Search over share of Cd replaced by Mg for a target volume per atom in Cd4Te2SeS (Pmm2)

We asked at which share of Cd replaced by Mg the volume per atom of Cd4Te2SeS (Pmm2) reaches 28.21 Å³, to within 0.10 Å³, and answered this with PET-MAD-S 1.6+D3(BJ) calculations in UPET 0.3.1. Runs could be performed only at 0, 25, 50, 75 and 100 %.

A first run at 0 % gives 30.44 Å³. Because the first run was made at an extreme setting and its value came out too high, the search can move in one direction only. With 25 %, the result is 29.80 Å³. Moving in the same direction, but further, to 50 %, gives 29.28 Å³. This moved toward the target but fell short of it. Going further, to 75 %, gives 28.83 Å³. The last step went in the right direction but not far enough, so the next run goes further, to 100 %. It gives 28.27 Å³. This value is close enough to the target of 28.21 Å³, and no further runs are needed.

All of the runs described in this section are summarized below, in the sequence in which they were performed.

| share replaced (%) | volume per atom (Å³) |
|---|---|
| 0 | 30.44 |
| 25 | 29.80 |
| 50 | 29.28 |
| 75 | 28.83 |
| 100 | 28.27 |